Calculations with PBE+D3(BJ) in GPAW 26.7.0 are used to find at which biaxial strain in the (100) plane the density of HfSnSe4 (C2/m) comes to 6.74 g/cm³, within 0.01 g/cm³. Runs are possible only at 0, +1.2, +2.4 and +3.6 %.

At +2.4 %, the first run gives 6.55 g/cm³. The value so far is too low. Since stretching a crystal usually lowers its density, the next setting is +1.2 %. It gives 6.64 g/cm³.

A straight line through the last two runs reaches the target at about -0.1 %. The nearest available setting is 0 %. It gives 6.74 g/cm³. This lies within the tolerance. The search stops here, after three runs.